## Targeting a prescribed volume per atom of BaIBr (half-Heusler) via the pressure

Calculations with PBEsol (GPAW 26.7.0) are used to find the pressure that brings the volume per atom of BaIBr (half-Heusler) to 33.9 Å³, within 0.4 Å³. Calculations are available only at the following settings: 0, 2, 4 and 8 GPa.

An initial run at 2 GPa gives 38.7 Å³. It is known that pressure lowers the volume per atom. As the value so far is too high, the search moves to 8 GPa, which gives 33.9 Å³. The target of 33.9 Å³ is thus reached within tolerance after two runs.